The goal is to find the pressure at which the density of TiRuBi2O6 (R-3m) comes to 8.85 g/cm³, give or take 0.02 g/cm³. The tool for this is MACE-MPA-0+D3(BJ), run in MACE. The calculations could be run only at 0, 1.5, 3 and 4.5 GPa.

We start at 3 GPa. The result is 8.80 g/cm³.

The value stands too low at this point. Because pressure raises the density, the right move is clear. The search goes to 4.5 GPa. There it finds 8.88 g/cm³.

The search stops here with no setting that fits. Neighbouring settings 3 GPa and 4.5 GPa give results on either side of 8.85 g/cm³. Neither is within the tolerance. Setting 4.5 GPa comes closest, with 8.88 g/cm³. Linear interpolation puts the target at around 3.9 GPa.